## Choice of a crystal among crystals that contain silicon by minimum direct gap

Which of 15 crystals that contain silicon has a minimum direct gap of 1.517 eV, within 0.100 eV? The minimum direct gap is calculated with vdW-DF2 in SIESTA, one candidate at a time. Structural relaxation preceded these calculations and used PBEsol. The mean atomic mass of the candidates, known in advance, is listed below.

```
candidate         mean atomic mass (u)
MgZnSi2N4 (Pc)                      25
Si7Ge (R3m)                         34
Si7Ge (Cm)                          34
SiSn3O8 (R-3)                       43
Hf2Si3C5 (R3m)                      50
ZrSiGe2O8 (C2/m)                    33
Si3Ge3N8 (P-6)                      30
SiGe (Imm2)                         50
Si5GeN8 (Pm)                        23
Si2GeN4 (Pm)                        26
Zr3Si3N8 (P-6)                      34
Si7Sn (Cm)                          39
TiSi2O6 (C222)                      22
TiSi3C4 (P3m1)                      23
SiGeO4 (I4_1md)                     27
```

Earlier results for crystals that contain silicon show that those with a higher mean atomic mass mostly have a smaller minimum direct gap. This guides the choice among the candidates. Starting with SiGe, the result is 0.676 eV. The value is too low. With a lower mean atomic mass of 43 u, SiSn3O8 is next and gives 1.250 eV. A straight line through the two latest results gives about 40 u for the mean atomic mass. The nearest candidate left, Si7Sn at 39 u, gives 0.551 eV. This goes against the rule of thumb: the value for Si7Sn lies further from the target. Other factors besides the mean atomic mass play a part. To raise the result, a crystal with a lower mean atomic mass is taken: ZrSiGe2O8 (33 u). Its result is 2.080 eV. The value is too high. With a higher mean atomic mass of 34 u, Si7Ge (R3m) is next and gives 1.481 eV. This crystal meets the target of 1.517 eV within the tolerance and is the one that was looked for.